Question: which thickness of a hydrogen-capped film with (110) faces gives GeSn (zinc blende) a band gap of 0.390 eV, to within 0.050 eV? Runs with VASP 6.6.1 at the LDA level settle it. Relaxation of the structures was done earlier with PBEsol. We can run at 4.3, 6.5, 8.6 and 10.8 Å and at no other setting.

The run at 6.5 Å comes first and gives 0.822 eV. That is too high, and one run does not show which way to go, so a second run follows at 10.8 Å. It gives 0.391 eV. That meets the target: 10.8 Å gives 0.391 eV, after two runs.